To establish the strain along [010] under uniaxial stress at which the minimum direct gap of GeSn3O8 (Immm) equaled 0.62 eV to within 0.01 eV, a series of PBE calculations was run in Quantum ESPRESSO 7.5. Only the settings -1.5, -0.75, 0, +0.75 and +1.5 % were available for the calculations.

The starting point was 0 %, with a result of 0.68 eV. The result exceeded the target. Since one run could not indicate the direction, a further run followed at +0.75 %, which gave 0.65 eV. Drawing a straight line through the last two points gave an estimate of about +1.50 %. The nearest available setting was +1.5 %, which gave 0.63 eV. This met the target of 0.62 eV within the tolerance, completing the search after three runs.